For Cd2HgS3 (P3m1), the question is which share of S replaced by Se yields a density of 6.075 g/cm³ within 0.070 g/cm³. Calculations with PBEsol, carried out in GPAW, provide the answer. It should be kept in mind that the calculations were restricted to 0, 16.7, 66.7, 83.3 and 100 %.

The search opens with a run at 0 %, which gives 5.789 g/cm³.

A value that is too low at the very end of the range leaves only one direction open. The search accordingly moves to 16.7 %, where the result is 5.920 g/cm³.

The change was in the right direction but too small, so we go on to 83.3 % and obtain 6.367 g/cm³.

The runs at 16.7 % and 83.3 % enclose the target. A calculation at 66.7 %, between them, gives 6.266 g/cm³.

Between the adjacent settings 16.7 % and 66.7 %, the results enclose the target of 6.075 g/cm³, but each lies outside the tolerance, so no setting qualifies. The closest result, 5.920 g/cm³, comes from 16.7 %. A linear estimate puts the crossing at about 39 %.